Goal: a density of 7.89 g/cm³ for Ta2NbSi6 (C222), within 0.01 g/cm³, by choice of biaxial strain in the (001) plane. The runs are done with PBE in VASP. The calculations can be set up for the following settings and no others: -1.5, -1, -0.5 and 0 %.

Starting at 0 % gives 7.83 g/cm³. It is known that stretching a crystal usually lowers its density. The value so far is too low, so the next run uses -1 %, with a result of 7.97 g/cm³.

The linear estimate from the last two runs is about -0.43 %. We use the closest setting, -0.5 %, and get 7.90 g/cm³. With 7.90 g/cm³ at -0.5 %, the target of 7.89 g/cm³ is met after three runs.

All runs from this section are collected in the following table in the order they were carried out.

| strain (%) | density (g/cm³) |
|---|---|
| 0 | 7.83 |
| -1 | 7.97 |
| -0.5 | 7.90 |